The aim is a volume per atom of 12.565 Å³, within 0.400 Å³, among 12 crystals of space group F-43m. Each candidate gets its own PBEsol calculation in GPAW 26.7.0. For guidance, the table gives the known mean atomic mass of every candidate.

```
candidate	mean atomic mass (u)
TiCO4	20.6
AlNiCuPt	86.1
Mn2PdPt	102.8
ZnCdRh4O8	51.2
ZnCo5O8	34.9
LiInCo4Se8	70.7
LiGaInPt	96.6
AgAu2Bi	177.7
AgAu2Pt	174.2
Ta4InTe4Se4	128.1
MgZnAl4O8	23.3
VAlFeCo	48.2
```

Earlier results for crystals of space group F-43m show that those with a higher mean atomic mass mostly have a larger volume per atom. This guides the choice among the candidates. A first calculation on ZnCo5O8 returns 9.256 Å³. Since this falls short, a candidate with a higher mean atomic mass is chosen: AlNiCuPt (86.1 u), which returns 12.709 Å³. Found it. This crystal meets the tolerance after two runs.